Selection of a crystal from crystals that contain scandium for a set volume per atom

Among 9 crystals that contain scandium, a crystal with a volume per atom of 11.98 Å³, to within 0.30 Å³, was sought. Candidates were calculated one after another with SevenNet-l3i5+D3(BJ), using SevenNet. For all candidates, the mean atomic mass was available beforehand. The values are listed below.

| candidate | mean atomic mass (u) |
|---|---|
| Sc2TiGeO7 (Cmc2_1) | 29 |
| ScTaGe2O8 (I-4) | 42 |
| YScN2 (C2/m) | 40 |
| Sc2Te3 (R-3m) | 95 |
| ScAl3N4 (P3m1) | 23 |
| ScInF6 (P-3m1) | 34 |
| ScAlGa2S6 (R3) | 40 |
| LiScSe2 (I4_1/amd) | 52 |
| YSc2AlO6 (R32) | 30 |

In earlier results for crystals that contain scandium, crystals whose mean atomic mass was higher mostly also had a larger volume per atom. Candidates were chosen with this in mind.

1. For ScAl3N4, the first candidate, the calculated volume per atom was 11.37 Å³.
2. As the value fell short of the target, the next candidate was Sc2TiGeO7, whose mean atomic mass was higher at 29 u. The result was 10.92 Å³.
3. Against the expected tendency, Sc2TiGeO7 gave a value further from the target, so the mean atomic mass could not account for everything. To raise the result, a candidate with a higher mean atomic mass was selected, namely ScInF6 (34 u). It gave 12.74 Å³.
4. A linear estimate based on the last two results gave a mean atomic mass of about 32 u. The candidate YSc2AlO6, with 30 u, was closest and resulted in 11.94 Å³.

This crystal satisfied the requirement of 11.98 Å³, and the search closed after four runs.